The task: find the biaxial strain in its plane that gives Al2SeS (single layer) a maximum zone-centre phonon frequency without LO shift of 412.26 cm⁻¹, within 1.00 cm⁻¹. We use MACE-MPA-0 in MACE 0.3.16. The available runs use -2, -1, 0, +1 and +2 %, and nothing lies in between.

The search begins at 0 %, which gives 422.88 cm⁻¹. The result lies above the target, and one run leaves the direction open. We therefore calculate at +2 % and find 412.60 cm⁻¹. This lies within the tolerance, so the search stops after two runs.